Search over thickness of a film with (010) faces for a specified electron affinity of HfO2 (Pnma)

This memo sets out a search for the thickness of a film with (010) faces giving HfO2 (Pnma) an electron affinity of 3.6 eV within 0.1 eV, using PBEsol calculations in the unnamed plane-wave code. Only the settings 4.9, 6.6, 8.2 and 9.9 Å are available for calculation.

A first calculation at 8.2 Å yields 3.3 eV.

This is too low, and a single run does not show which way to go, so a second run was made at 4.9 Å. It gives 3.0 eV.

The last step went the wrong way, so the next run was at 9.9 Å, on the other side. It gives 3.6 eV.

The result is within tolerance of the target of 3.6 eV, and the search closes here.